To find the strain along [010] under uniaxial stress at which GaInSbAs (Pmm2) has a mean nearest-neighbour distance of 2.5804 Å within 0.0006 Å, runs at several settings are calculated with PBEsol in VASP 6.6.1. Calculations are available only at -2.25, -1.5, -0.75 and 0 %.

At 0 %, the first calculation gives 2.5821 Å. The value found up to this point is too high. Stretching a crystal usually moves its atoms apart, so the search moves to -1.5 %, where the result is 2.5758 Å. By a linear estimate from the last two runs, the target lies at about -0.40 %. The closest setting that can be used is -0.75 %, and it gives 2.5789 Å. Neither -0.75 % nor 0 % gives a result within the tolerance, even though they are neighbours and the target of 2.5804 Å lies between their results. The closer one is -0.75 %, at 2.5789 Å. A straight-line estimate puts the target at about -0.40 %.